At which biaxial strain in the (0001) plane does the volume per atom of HfSiO4 (R-3m) reach 22.968 Å³, within 0.030 Å³? Calculations with PBE in Quantum ESPRESSO answer this. Runs can be performed at -1.5, -0.75, 0, +0.75 and +1.5 % and at no other setting.

The first run, at 0 %, gives 23.249 Å³. The current value is too high. It is known that stretching a crystal usually gives it more volume, so the search moves to -0.75 % and obtains 23.105 Å³.

A linear estimate from the last two runs puts the target near -1.46 %. The closest setting available is -1.5 %, which gives 22.957 Å³. This meets the target within the tolerance, and no further runs are needed.